Sought: the pressure that brings the density of LaAgO3 (cubic perovskite) to 7.62 g/cm³, within 0.04 g/cm³. Each run uses r2SCAN in GPAW 26.7.0. The choice is limited to 0, 5, 10 and 15 GPa, since calculations are possible at these settings and at no others.

First, 0 GPa: the run gives 7.29 g/cm³.

It is known that pressure raises the density. Because the current value is too low, the next run used 5 GPa and obtained 7.51 g/cm³.

Still short of the target in the right direction, the search continues at 10 GPa. It gives 7.70 g/cm³.

The search ends without a match. The target of 7.62 g/cm³ lies between the results for 5 GPa and 10 GPa, which are adjacent settings, yet both miss the tolerance. Of the two, 10 GPa comes closest with 7.70 g/cm³. Linear interpolation puts the target near 7.9 GPa.